The task is to bring the in-plane stress of Mg2ZnCdSeS3 (Cm) to -1.55 GPa, within 0.10 GPa, by changing the biaxial strain in the (001) plane. Each run is an r2SCAN calculation in GPAW 26.7.0. The choice is limited to -2.4, -1.2, +1.2 and +2.4 %. A run at a setting in between is not possible.

At +1.2 %, the first run gives 0.68 GPa. With the value too high, and knowing that more stretching needs more tensile stress, we choose -2.4 %. This run gives -1.57 GPa. This meets the target. The search is over after two runs.